Which of 11 crystals of space group Cm that contain sulfur has a formation energy of -0.861 eV/atom, within 0.040 eV/atom? We calculate the formation energy one candidate at a time with PET-OMat-S+D3(BJ) in UPET 0.3.1. Earlier calculations provide the following volumes per atom for the candidates.

| candidate | volume per atom (Å³) |
|---|---|
| HfSn2SeS5 | 22.95 |
| Ga3Se2S | 23.55 |
| Cd5PbTeS5 | 27.50 |
| Zr2Se3S | 23.82 |
| In3Se2S | 28.28 |
| Sn4Se5S3 | 24.67 |
| Ga3In5S8 | 24.24 |
| ZrHf2SeS5 | 22.12 |
| Al3Se2S | 23.55 |
| ZrHfSe3S | 23.74 |
| Al8Se5S3 | 23.42 |

For crystals of space group Cm that contain sulfur, earlier results suggest that the formation energy is mostly higher where the volume per atom is larger, and the search follows this trend. Our first calculation, for Ga3In5S8, yields -0.631 eV/atom. The value is above the target. The next candidate should have a smaller volume per atom. Al8Se5S3 has 23.42 Å³, and it gives -0.745 eV/atom. The last two results point, on a straight line, to a volume per atom of about 22.59 Å³. The nearest remaining crystal is HfSn2SeS5, with 22.95 Å³, giving -0.845 eV/atom. The search ends here, since this crystal is the one that matches -0.861 eV/atom.